Problem: find the biaxial strain in the (0001) plane at which the in-plane stress of CrFeCo4Ge2 (R-3m) reaches 6.9 GPa within 0.8 GPa. The in-plane stress is calculated with PET-OMat-S in UPET. Calculations are available only at the following settings: -2, -1, +1 and +2 %.

The search begins at -1 %, where the value obtained is -4.0 GPa. Present result: too low. Relevant relation: more stretching needs more tensile stress. Next setting: +2 %. Result at +2 %: 7.1 GPa. With this result the target of 6.9 GPa is reached within the tolerance, and the search stops. By interpolation, the setting for exactly 6.9 GPa is about +1.95 %.